Here I determine the biaxial strain in the (0001) plane at which SiO2 (P6_422) reaches a volume per atom of 13.52 Å³, within 0.02 Å³, by calculation with PBEsol in Quantum ESPRESSO 7.5. For the calculations, I am limited to -2.4, -1.6, -0.8 and 0 %.

The first run, at 0 %, gives 13.74 Å³. So far the value is too high. From physics, stretching a crystal usually gives it more volume. I therefore continue with -0.8 %, and the result is 13.65 Å³. I draw a straight line through the last two results. It meets the target near -1.96 %, so I run at -1.6 %, the closest setting, and get 13.56 Å³. That moved toward the target but fell short. I continue to -2.4 % and get 13.46 Å³. The target of 13.52 Å³ lies between the results for -2.4 % and -1.6 %, which are neighbouring settings, but neither result is within the tolerance. The closest is -1.6 %, with 13.56 Å³. A straight line between the two results reaches the target at about -1.92 %.